The effective hole mass of 9 crystals of space group R3m is not yet known. One with 0.20 mₑ, within 0.02 mₑ, is wanted. They are calculated one at a time with r2SCAN+D3(BJ) in VASP 6.6.1.

Earlier calculations provide the band gap of every candidate. The table shows them.

```
candidate       band gap (eV)
MoSe2                    0.98
Bi2Sb2Te5Se              0.47
ScSbTeSe2                0.89
AgBiPCl                  0.80
W3MoS8                   1.10
Sc4SbAs3Te4Se8           0.48
MoS2                     1.01
ScSbSe3                  1.11
W4Se7S                   1.14
```

The candidates are crystals of space group R3m. In earlier results for such crystals, a larger band gap mostly went with a larger effective hole mass. This rule guides the search. The first calculation, for MoS2, gives 0.71 mₑ. The value is too high. So the next pick is Sc4SbAs3Te4Se8, whose band gap is smaller, at 0.48 eV. It gives 0.20 mₑ. This crystal meets the target of 0.20 mₑ. The search stops here.